Which of 9 crystals that contain hafnium has a Young's modulus of 418 GPa, to within 10 GPa? To answer this, the Young's modulus is calculated candidate by candidate with PET-MAD-S 1.6, using UPET 0.3.1.

For each candidate, the mean nearest-neighbour distance is already known from previous calculations, as the table shows.

```
candidate	structure	mean nearest-neighbour distance (Å)
ZrHf2NbN4	P-6m2	2.2373
ZrHfTi2N4	P2/m	2.1820
Rb2CaHfSe4	C2/m	2.8997
HfNbN2	P-6m2	2.2274
HfTi2VSi8	Cm	2.4770
Hf2CuAuSi4	P-4m2	2.6093
HfNb3N4	P-6m2	2.2118
HfNb2WN4	Pmm2	2.1835
Hf2TaC3	Immm	2.2648
```

Since earlier results for crystals that contain hafnium show a lower Young's modulus mostly accompanying a larger mean nearest-neighbour distance, this relation serves as a guide in the search.

For HfTi2VSi8, with which the search opens, the result is 239 GPa. Because the last result is too low, we move to HfNb2WN4, whose mean nearest-neighbour distance of 2.1835 Å is smaller. The calculation yields 427 GPa. Since the value falls inside the tolerance, the search ends here with this crystal as the one sought.